# Screening crystals of space group C2/m that contain oxygen for a target density

Target: a density of 8.11 g/cm³, within 0.20 g/cm³, among 10 crystals of space group C2/m that contain oxygen. Calculations run one candidate at a time, with r2SCAN+D4 in the unnamed plane-wave code.

The table gives the mean atomic mass of each candidate, known in advance.

```
candidate	mean atomic mass (u)
Al2Ga2SiO8	26.9
Bi8Te3SeO8	113.1
NaAl3Ag2O6	34.6
SrCaO4	31.9
H4C9N2O	9.8
MgZn4O5	36.6
Ga2O3	37.5
Zn2AlGa2InO8	38.6
ZnCd3O4	58.3
In2O3	55.5
```

Among crystals of space group C2/m that contain oxygen, a higher mean atomic mass has mostly gone with a higher density in earlier results, so that guides which candidate to try. Ga2O3 is calculated first and gives 5.98 g/cm³. To raise the result, the next crystal has a higher mean atomic mass: ZnCd3O4, at 58.3 u. Its calculation gives 8.02 g/cm³. Done. ZnCd3O4 gives 8.02 g/cm³, within range of 8.11 g/cm³, after two runs.